Selection of a crystal with a given volume per atom from crystals that contain gallium

Which of 12 crystals that contain gallium has a volume per atom of 15.3 Å³, within 0.6 Å³? The volume per atom is calculated with PBEsol in VASP 6.6.1, one candidate at a time.

The following table gives the mean atomic mass, already known, for every candidate.

```
candidate      structure  mean atomic mass (u)
La2ZnGaNi8         P-6m2                  73.5
GaSb2As3           I-4m2                  89.7
BaGaBH2O3         P6_3/m                  33.5
AlGa4In2N7          Imm2                  45.3
Al3Ga4As3N4           Cm                  45.8
Al2Ga2Sb3P          Amm2                  73.7
ZnGaTlO4             R3m                  57.6
Al2Ga6As7P          P3m1                  64.2
AlGa3In4P8          P3m1                  59.0
Sr3Ga3SiGe2H3         R3                  54.0
Al2GaSb2As5           Cm                  74.2
YGaIn2N4             I-4                  55.5
```

For crystals that contain gallium, a larger volume per atom has mostly been found together with a higher mean atomic mass in earlier results, and candidates are chosen on this basis.

The search is begun with AlGa4In2N7, for which 12.3 Å³ is obtained. Too low a value calls for a higher mean atomic mass, and Sr3Ga3SiGe2H3, with 54.0 u, is calculated next, yielding 18.4 Å³. A straight line through the last two results puts the target at a mean atomic mass of about 49.6 u. Of the candidates left, Al3Ga4As3N4 comes nearest, at 45.8 u. It gives 15.1 Å³. Accordingly, Al3Ga4As3N4 is the crystal sought, its value of 15.1 Å³ meeting the target of 15.3 Å³.